## Finding a crystal with a chosen volume per atom among crystals that contain nickel

Which of 9 crystals that contain nickel has a volume per atom of 17.1 Å³, within 0.2 Å³? The volume per atom is calculated for one candidate at a time with PBE in VASP. For each candidate, the mean atomic mass is already known:

\begin{tabular}{lrr}
\hline
candidate & structure & mean atomic mass (u) \\
\hline
V2Ni2Pb & Pmc2\_1 & 85 \\
LaTm2Ni2Sn7 & Cmmm & 119 \\
Ni2SiGe & P2\_1 & 55 \\
MnFeNiB & I-4 & 45 \\
Nb4Ni4Ge7 & I4/mmm & 74 \\
NiAu2Sn & F-43m & 143 \\
Nb3NiRu2C3 & Pmma & 64 \\
InFeCo4NiSb & R3m & 73 \\
Ni6Si2Ge & P-6 & 53 \\
\hline
\end{tabular}

In earlier results for crystals that contain nickel, mean atomic mass and volume per atom have mostly risen together, a higher mean atomic mass going with a larger volume per atom. This helps decide which candidate to try.

Starting with Nb4Ni4Ge7, the volume per atom comes out at 14.6 Å³.

The value falls short of the target. Next is V2Ni2Pb, which has a higher mean atomic mass (85 u), and it gives 14.8 Å³.

To bring the value up, a crystal with a higher mean atomic mass is chosen: LaTm2Ni2Sn7, at 119 u. It gives 23.9 Å³.

The search ended without a match. Judging by the results so far and the rule that guided the search, the wanted crystal should have a mean atomic mass between 85 u and 119 u, but none of the untried candidates falls in that range. The closest result was that of V2Ni2Pb, at 14.8 Å³.